## Finding the biaxial strain in the (001) plane that gives BaNi2As2 (C2/m) its wanted strain normal to the plane

The task: find the biaxial strain in the (001) plane that gives BaNi2As2 (C2/m) a strain normal to the plane of 1.99 %, within 0.20 %. We use CHGNet 0.3.0 in the chgnet package. Only the settings -2, -1, +1 and +2 % are available for a run, and the search stays within them.

A first run at +2 % returns −2.79 %. So far the value is too low. We know that a crystal that is stretched in a plane usually gets thinner across it. This points to −1 % as the next setting, and it yields 1.02 %. Drawing a straight line through the last two results, we expect the target at about −1.8 %. The closest setting we can use is −2 %, which yields 2.00 %. That is close enough to the target of 1.99 %, and the search ends here.